Using PBEsol in VASP, I searched for the pressure that brings the melting point of CaAl2 (cubic Laves) to 1597.08 K, within 7.00 K. Melting points come from a machine-learned potential, with a correction to PBEsol. The available settings are 0, 0.5, 1, 1.5 and 2 GPa. No runs are possible between or beyond these values.

The search began at 0 GPa, with a result of 1432.90 K. Starting from the extreme setting gave a result below the target, so there was only one direction left to go. I moved to 1 GPa, and the result was 1517.98 K. Drawing a straight line through the last two results, I expected the target near 1.93 GPa. The closest setting I could use was 2 GPa, which gave 1613.15 K. The target is enclosed by the results at 1 GPa and 2 GPa, so the next run was at 1.5 GPa. That gave 1576.84 K. No setting met the tolerance. The target of 1597.08 K lies between the results for 1.5 GPa and 2 GPa, which are neighbouring settings, but neither result is close enough. The closer of the two is 2 GPa, at 1613.15 K. A straight line between the two results reaches the target at about 1.78 GPa.

For reference, here are all of these runs in the order they were carried out.

```
pressure (GPa)  melting point (K)
0                         1432.90
1                         1517.98
2                         1613.15
1.5                       1576.84
```